For AgBr (rock salt), which share of Ag replaced by Li brings the longitudinal speed of sound to 3.20 km/s, give or take 0.04 km/s? We find out by running PBEsol in Quantum ESPRESSO. In this set of calculations, runs are possible at 0, 25, 75 and 100 % and nowhere in between.

Our first calculation is at 75 %, and it gives 3.57 km/s. That is too high, and one run cannot tell us which way to go, so we try 25 % next. It gives 3.23 km/s. This lands close enough to 3.20 km/s, and we stop.